The strain along [001] under uniaxial stress at which the band gap of AlGa2InP4 (P-4m2) reaches 1.33 eV, within 0.01 eV, was sought by calculations at the PBEsol level with VASP. For this search, computations are limited to the settings 0, +1.5, +3 and +4.5 %.

The search was started at +4.5 %. The result was 1.15 eV. A value below the target was obtained in the first run, which used a setting at one end of the range. The search is therefore continued on the one remaining side, with +1.5 %. The result is 1.30 eV. The previous change proved too small. Proceeding in the same direction, a run at 0 % was carried out and yielded 1.33 eV. This lies within the tolerance, and the search is ended.